Among 12 crystals of space group P-4m2 that contain selenium, we look for a maximum zone-centre phonon frequency without LO shift of 292.4 cm⁻¹, allowing a tolerance of 9.0 cm⁻¹. The maximum zone-centre phonon frequency without LO shift is computed with PBEsol in the unnamed plane-wave code, one candidate at a time.

The table below lists the known mean atomic mass of every candidate.

```
candidate	mean atomic mass (u)
Ga3CuAs2Se2	72.56
Cd6SeS5	76.14
Ga3AuAs2Se2	89.24
ZnCdSe2	83.93
Al3CuAs2Se2	56.53
Cd4Te3Se	113.93
Al3AgAs2Se2	62.08
Mg4Te3Se	69.87
Hg4Te3Se	158.02
Zn3CdSe4	78.05
Bi2SeCl2O	97.31
LiGa3As2Se2	65.49
```

For crystals of space group P-4m2 that contain selenium, earlier results indicate that the maximum zone-centre phonon frequency without LO shift is mostly lower when the mean atomic mass is higher. The search makes use of this.

A first calculation for ZnCdSe2 yields 201.9 cm⁻¹. The result lies below the target. Moving to a lower mean atomic mass, we calculate Al3CuAs2Se2 (mean atomic mass 56.53 u) and find 393.6 cm⁻¹. A straight line through the last two results puts the target at a mean atomic mass of about 70.99 u. Of the crystals left, Mg4Te3Se comes nearest, with 69.87 u, and gives 290.1 cm⁻¹. No further crystals need to be examined, since this one meets the target within the tolerance.